Candidates for a given mean nearest-neighbour distance from crystals that contain zinc

The question is which of 12 crystals that contain zinc has a mean nearest-neighbour distance of 2.765 Å, within 0.030 Å. The mean nearest-neighbour distance is calculated one candidate at a time with AM05 in SIESTA. Each candidate's mean atomic mass is already known. The table below shows these values.

| candidate | structure | mean atomic mass (u) |
|---|---|---|
| ZnCd3Te3Se | R3m | 108.05 |
| Mg3ZnTe2SeS | Pm | 63.07 |
| NbVZnCdO7 | P1 | 39.42 |
| ZnSnTe2 | P6_3mc | 109.82 |
| KZnAs | P6_3mc | 59.80 |
| Mg2ZnS3 | P-3m1 | 35.03 |
| Mg2Zn3Se5 | R3m | 63.96 |
| Zn2TeSe | P3m1 | 84.33 |
| ZnCd3TeSe3 | Amm2 | 95.89 |
| Mg3ZnGe2O8 | R-3m | 29.40 |
| MgZnO2 | Pmc2_1 | 30.42 |
| Zn3CdO4 | P-43m | 46.57 |

Earlier results for crystals that contain zinc show that those with a higher mean atomic mass mostly have a larger mean nearest-neighbour distance. This trend guides the choice of candidates. Candidate one is ZnCd3Te3Se. Its calculated mean nearest-neighbour distance is 2.670 Å. The value is below the target. The next candidate needs a higher mean atomic mass. ZnSnTe2 has 109.82 u and gives 2.763 Å. This crystal meets the requirement. The search ends after two runs.